**Finding the share of Al replaced by In that gives Al4GaSb5 (Imm2) a chosen lattice parameter c**

The question here is at which share of Al replaced by In the lattice parameter c of Al4GaSb5 (Imm2) reaches 6.4342 Å, within 0.0100 Å. We answer it with PBEsol calculations in VASP. The settings we can run are 0, 25, 50, 75 and 100 %, and those are the only ones available to us.

A first run at 25 % gives 6.2229 Å. The result is too low, and we need a second point to know which way to move. At 50 % we get 6.2888 Å. The last step helped but didn't go far enough. At 75 %, further along, we get 6.3675 Å. A straight line through the last two runs reaches the target at about 96 %. The nearest setting we can use is 100 %, and it gives 6.4325 Å. This is close enough to 6.4342 Å, and we can stop after four runs.

Every run mentioned so far appears in the table below, earliest first.

```
share replaced (%)   c (Å)
25                  6.2229
50                  6.2888
75                  6.3675
100                 6.4325
```